Our aim was to find a candidate among 12 crystals of space group Cmcm that contain cadmium with a mean nearest-neighbour distance within 0.0500 Å of 3.0736 Å. The calculations were done one crystal at a time in MACE with MACE-MPA-0. To guide the search, the table shows the known mean atomic mass of each candidate.

| candidate | mean atomic mass (u) |
|---|---|
| CdSO4 | 34.74 |
| CsLuCdS3 | 86.08 |
| Mg2Cd | 53.67 |
| CdSn2O5 | 53.73 |
| VCdO3 | 42.27 |
| InCd2P | 92.65 |
| CsLuCdSe3 | 109.53 |
| CsLuCdTe3 | 133.85 |
| CdAgPO4 | 45.04 |
| BaCdSO | 74.45 |
| CdAgAsO4 | 51.31 |
| CdSeO4 | 42.56 |

To pick candidates, we used a trend from earlier results for crystals of space group Cmcm that contain cadmium. There, a higher mean atomic mass mostly comes with a larger mean nearest-neighbour distance. The first candidate is BaCdSO, and its mean nearest-neighbour distance comes out as 2.4700 Å. The value is below the target, so we picked CsLuCdSe3, which has a higher mean atomic mass (109.53 u). Its result is 2.8454 Å. Following a straight line through the last two points, the target should be at a mean atomic mass of roughly 130.85 u. CsLuCdTe3 (133.85 u) is the closest remaining candidate, and it gives 3.0461 Å. Since this is within the tolerance of the target, we can stop here.